Tuning the minimum direct gap of W2Mo2Se7S (P3m1) by biaxial strain in the (0001) plane

The question is at which biaxial strain in the (0001) plane the minimum direct gap of W2Mo2Se7S (P3m1) reaches 0.59 eV, within 0.01 eV. Calculations with LDA in GPAW 26.7.0 answer it. The crystal structures were relaxed with r2SCAN+rVV10 before these calculations. Runs are available only at 0, +0.5, +1 and +1.5 %.

The first setting is 0 %. It gives 0.72 eV. The starting setting was the most extreme one available. Its value exceeded the target. Settings on the far side do not exist, so the search moved the other way. With +1 %, the value is 0.63 eV. A straight line through the last two results meets the target near +1.44 %. The run at +1.5 % gives 0.59 eV. This is within the tolerance of the target, so the search stops.